At which strain along [001] under uniaxial stress does the transverse strain of AlN (rock salt) come to 0.452 %, within 0.040 %? Calculations with CHGNet 0.3.0+D3(BJ), carried out in the chgnet package, are used to answer this. A run may be performed at each of the settings -1.5, -0.75, +0.75 and +1.5 %, but at no other setting.

A first run is made at −0.75 %. It gives 0.218 %. The current value is too low. It is known that a crystal that is stretched in one direction usually shrinks across it, so the search continues with −1.5 %, which yields 0.466 %. This lies within the tolerance of the target value, and no further runs are needed.